For ZrHfNb2N4 (Pmm2), the biaxial strain in the (001) plane giving a volume per atom of 11.70 Å³ within 0.03 Å³ is sought by calculation (PET-OMat-S, UPET 0.3.1). Available settings for the runs: -2, -1, 0, +1 and +2 %. No other values can be run.

The first calculation, at 0 %, yields 11.40 Å³. The value is too low. Stretching a crystal usually gives it more volume, so the search moves to +2 %, which gives 11.71 Å³. That meets the target 11.70 Å³ within tolerance. Search stopped after two runs. For exactly 11.70 Å³, interpolation gives about +1.94 %.